We want the biaxial strain in the (100) plane at which the volume per atom of BaSrTiSnO6 (Pmmm) comes to 12.87 Å³, give or take 0.03 Å³. Calculations with LDA in VASP should tell us. The choice is restricted to the settings we can actually run, which are -1.2, 0, +1.2 and +2.4 %.

First up is 0 %, giving 12.67 Å³. So far the result is too low. We know that stretching a crystal usually gives it more volume, so that points to +2.4 % as the next setting. It gives 13.10 Å³. A linear estimate from the last two points puts the target near +1.1 %, so we run the closest setting, +1.2 %, and get 12.88 Å³. Good enough: it is inside the tolerance band around 12.87 Å³, so no further runs are needed.